This entry searches 13 crystals that contain niobium for one with an effective electron mass of 0.83 mₑ, within 0.06 mₑ. Candidates are calculated one by one with SCAN in VASP 6.6.1. The crystal structures come from an earlier relaxation with r2SCAN. The band gap of each candidate is known from earlier calculations. The table lists them.

| candidate | band gap (eV) |
|---|---|
| NaLiTaNbO6 (R3) | 3.7 |
| TaNb2AsO10 (Pm) | 0.6 |
| YNbO4 (P2/c) | 3.8 |
| Ta3NbO10 (Pmm2) | 2.2 |
| Y2TaNbO8 (P2) | 4.0 |
| Nb2SnPb3O9 (Cm) | 1.6 |
| LaYNb2O8 (P2) | 3.8 |
| Nb2S5 (Pbam) | 0.6 |
| Sr4Nb2O9 (P-3m1) | 3.5 |
| Sc2TaNbO8 (P2) | 4.1 |
| Na2TaNbO6 (R3) | 3.2 |
| NbCrO4 (Cmcm) | 2.1 |
| Li2TaNbO6 (C2) | 4.1 |

The choice follows a trend seen in earlier results for crystals that contain niobium. There, a larger band gap mostly means a larger effective electron mass.

Run 1 is YNbO4. Its effective electron mass comes out as 2.00 mₑ. This is too high. The next candidate is Ta3NbO10, whose band gap is smaller, at 2.2 eV. It gives 0.59 mₑ. Too low. Next is a crystal with a larger band gap, Na2TaNbO6 at 3.2 eV. Result: 0.75 mₑ. Linear estimate: a band gap of about 3.7 eV. Nearest remaining candidate: NaLiTaNbO6, with 3.7 eV. Result: 1.31 mₑ. A linear estimate from the last two results gives a band gap of about 3.3 eV. The nearest candidate left is Sr4Nb2O9 (3.5 eV). Result: 0.81 mₑ. This crystal meets the target. Done.